A search among sulfur-doped crystals for a given change in volume per atom

To identify which of 9 sulfur-doped crystals has a change in volume per atom of 2.10 %, within 0.20 %, candidates are calculated singly with PET-OMat-S in UPET 0.3.1.

For each candidate, the distance to the site's neighbours from previous calculations is given in the table below.

```
candidate,crystal structure,defect,mean distance to neighbours (Å)
Hg3Te2Se,I-4m2,"S-doped, cell of 30 atoms",2.657
Hf2Ta2NbC5,C2/m,"S-doped, cell of 30 atoms",2.480
Si2Ge3SnN8,Pm,"S-doped, cell of 28 atoms",2.284
TiN,rock salt,"S-doped, cell of 32 atoms",2.342
HfTi7N4,Amm2,"S-doped, cell of 24 atoms",2.281
Ga2SbAs,P-4m2,"S-doped, cell of 32 atoms",2.537
Hf2TiCN2,P3m1,"S-doped, cell of 24 atoms",2.419
AuSnSb,P2_13,"S-doped, cell of 24 atoms",2.685
Ga5InAs5P,P3m1,"S-doped, cell of 36 atoms",2.527
```

In earlier results for sulfur-doped crystals, the change in volume per atom is mostly smaller when the distance to the site's neighbours is larger. This relation is used to select the next candidate.

The first candidate is S-doped AuSnSb, with a calculated change in volume per atom of -1.61 %. Since the value falls short of the target, a crystal with a smaller distance to the site's neighbours is chosen next. This is S-doped Hf2Ta2NbC5, at 2.480 Å, which gives 2.96 %. A linear estimate based on the last two results points to a distance to the site's neighbours of about 2.519 Å, and S-doped Ga5InAs5P, the nearest remaining candidate at 2.527 Å, yields -0.02 %. The search ends without a match. From the results so far and the rule that guided the search, the wanted crystal should have a distance to the site's neighbours between 2.480 Å and 2.527 Å, but none of the untried candidates lies in that interval. The closest result was that of S-doped Hf2Ta2NbC5, at 2.96 %.